## Adjusting pressure to reach a target lattice parameter a in TiWO4 (Cmmm)

We want the pressure at which TiWO4 (Cmmm) has a lattice parameter a of 6.616 Å, with a tolerance of 0.003 Å. Each run is an optB88-vdW calculation in CP2K 2026.2. Only the following settings can be used in a run: 0, 2, 4, 6 and 8 GPa.

The first setting tried is 0 GPa, which gives 6.648 Å. At this point the result is too high. It is known that pressure usually shortens the lattice parameters. Applying this, the next setting is 2 GPa, and the run gives 6.632 Å.

A straight line through the last two runs reaches the target at about 4.0 GPa. The nearest available setting is 4 GPa, and it gives 6.617 Å. The value is close enough to the target of 6.616 Å, so no further run is needed.